The aim is to find, among 10 sheets that contain platinum, one with an electron affinity of 5.478 eV, within 0.020 eV. Candidates are calculated one after the other with LDA in SIESTA.

The table lists the mean nearest-neighbour distance of every candidate, taken from earlier calculations.

```
candidate          form  mean nearest-neighbour distance (Å)
PtSeS          3 layers                                2.419
PtO2       single layer                                2.016
PtSnS4         2 layers                                2.417
PtSnSe4    single layer                                2.554
PtS2           4 layers                                2.381
PtSe2          2 layers                                2.515
PtSn2S6    single layer                                2.461
ZrPtSnSe6  single layer                                2.571
PdPtS4         2 layers                                2.364
PtSnSe2S2  single layer                                2.458
```

Earlier results for sheets that contain platinum show that those with a larger mean nearest-neighbour distance mostly have a smaller electron affinity. This guides the choice of candidates. Run 1: PtSnS4, with an electron affinity of 5.040 eV. This is too low, so the next candidate has a smaller mean nearest-neighbour distance: PtO2, with 2.016 Å. It gives 5.467 eV. This crystal is the one sought, and the search stops after two runs.